### The maximum atomic spin moment of crystals that contain iridium: locating a target value

We have 15 crystals that contain iridium. We look for one with a maximum atomic spin moment of 4.61 μB, within 0.20 μB. Each candidate is calculated separately with PBE+U, using VASP. From earlier calculations, each candidate has a known volume per atom. The table gives them.

```
candidate    structure  volume per atom (Å³)
LiCrIrO4        P4_322                 10.73
Eu4CdIr          F-43m                 32.69
Li3NiIrO5          P-1                  9.34
Ca3CrIr2O9        Cmcm                 12.04
EuIr6Ge4         P-6m2                 16.29
Gd4Ir9Ge5         R-3m                 17.81
Gd6Al16Ir7       Fm-3m                 17.62
GdZn6Cu2Ir4       Immm                 15.69
Sr3MnIrO7         I4mm                 13.26
Ba3V2IrO9     P6_3/mmc                 13.38
GdIr3SiB3       P6_3/m                 12.97
Ba3FeIr2O9    P6_3/mmc                 13.82
Sr7MnIr2O12        R32                 14.74
Gd4InIr          F-43m                 27.79
Sr2VIrO6          C2/m                 12.15
```

For crystals that contain iridium, earlier results link the two properties: a larger volume per atom mostly comes with a larger maximum atomic spin moment. This tells us which candidate to try.

Start with Sr3MnIrO7. Its maximum atomic spin moment is 3.45 μB. The value is below the target. The next candidate should have a larger volume per atom. We take EuIr6Ge4, whose volume per atom is 16.29 Å³. The result is 6.67 μB. Fit a straight line to the last two results. The target then lies at a volume per atom of roughly 14.35 Å³. So we take Sr7MnIr2O12, whose volume per atom is 14.74 Å³. It gives 4.53 μB. The search ends here, since this crystal is the one we looked for.